## Finding the pressure that gives Mg2SiO4 (Pnma) a chosen lattice parameter b

Runs with rigid-ion Morse in LAMMPS 22 Jul 2025 are used to find the pressure that brings the lattice parameter b of Mg2SiO4 (Pnma) to 5.90 Å, within 0.01 Å. The choice is limited to 0, 2.5, 5 and 7.5 GPa, since runs are possible only there.

At 0 GPa, the first run gives 6.00 Å.
5 GPa comes next and gives 5.93 Å. It was chosen because the value so far is too high and pressure usually shortens the lattice parameters.
A straight line through the last two runs reaches the target at about 7.1 GPa. The nearest available setting, 7.5 GPa, gives 5.90 Å.
This is within the tolerance, so the search ends after three runs.

All runs described above are collected here in order.

```
pressure (GPa)  b (Å)
0                6.00
5                5.93
7.5              5.90
```